Goal: among 9 crystals that contain nitrogen, find one whose minimum direct gap is 5.388 eV within 0.100 eV. Method: B3PW91 calculations in VASP 6.6.1, one candidate after another. Before these calculations, the structures had been relaxed with r2SCAN, which is a different method. The mean atomic mass is known for all candidates and is given below.

```
candidate,mean atomic mass (u)
Ca2SiGeN4 (I-4),29.6
Mg2SiGeN4 (I-4),25.7
Cd2SiGeN4 (I-4),47.7
HfGe5N8 (R-3m),46.7
ZnAlNO (Pmc2_1),30.6
Ba2SiGeN4 (I-4),53.9
Sr2SiGeN4 (I-4),41.5
GaIn5N6 (P3m1),60.7
SiGe5N8 (R-3m),35.9
```

To decide which candidate to try, we use what is known about crystals that contain nitrogen. Earlier results show that those with a higher mean atomic mass mostly have a smaller minimum direct gap.

Starting with Cd2SiGeN4, we obtain 3.241 eV. The result is below the target. The next choice is a crystal with a lower mean atomic mass: Ca2SiGeN4, at 29.6 u. It gives 5.392 eV. The value is within the tolerance. This crystal is therefore the one sought, and the search ends after two runs.